**Search over biaxial strain in the (001) plane for a target minimum direct gap in MgZn2Te3 (Imm2)**

The question addressed here is what biaxial strain in the (001) plane gives MgZn2Te3 (Imm2) a minimum direct gap of 2.439 eV, within 0.010 eV. It is answered by a sequence of mBJ calculations in VASP. The calculations start from structures that had already been relaxed at the r2SCAN level. Calculations are available only at the following settings: 0, +1, +2 and +3 %.

Starting at 0 %, the value obtained is 2.660 eV.
At the extreme setting used first, the value was too high. This leaves only the settings on one side to be tried. The run at +2 % gives 2.516 eV.
From the last two runs, a linear estimate puts the target at about +3.1 %. Of the settings available, +3 % lies closest, and there the result is 2.441 eV.
This lies within the tolerance around the target of 2.439 eV, and the search ends after three runs.